Among 9 films that contain arsenic, we look for an electron affinity of 5.12 eV, within 0.03 eV, by computing one candidate at a time with LDA in CP2K. The crystal structures come from a prior relaxation with PBEsol. Earlier calculations provide the band gap of each candidate, listed in the following table.

```
candidate          crystal structure    film  band gap (eV)
AlGa3As2P2(11-20)                R3m   5.9 Å          0.245
Al4Sb3As(010)                     Cm  10.7 Å          0.520
B2AsN(010)                      C2/m   6.6 Å          0.360
AlAs(10-10)                 wurtzite   6.9 Å          1.576
AlGaAsN(11-20)                  P3m1   5.3 Å          0.790
In3AsP2(11-20)                  P3m1   6.3 Å          0.464
Ga4InAs5(11-20)                  R3m   8.1 Å          0.963
Al2Ga3Sb3As2(010)                 Cm   8.4 Å          0.777
AlGa2As3(11-20)                 P3m1   8.0 Å          0.995
```

The choice of candidates follows a trend seen in earlier results for films that contain arsenic. In these, a larger band gap usually comes with a smaller electron affinity. Ga4InAs5(11-20) comes first, with a calculated electron affinity of 4.05 eV. The result lies below the target, which points to AlGa3As2P2(11-20) with its smaller band gap of 0.245 eV. It yields 5.14 eV. The crystal thus meets the target of 5.12 eV, and no further candidate is needed.